# Determination of the biaxial strain in the (001) plane at which LiI (rock salt) attains a specified strain normal to the plane

For LiI (rock salt), runs with LDA in GPAW 26.7.0 were used to locate the biaxial strain in the (001) plane that gives a strain normal to the plane of 0.4 % ± 0.1 %. Calculations are available only at the following settings: -1.5, -0.75, +0.75 and +1.5 %.

Starting at +1.5 %, the value obtained is −0.8 %. As a crystal that is stretched in a plane usually gets thinner across it, and the value obtained so far was too low, the search continued with −0.75 %. The result was 0.4 %. The search therefore ends, having required two runs in total.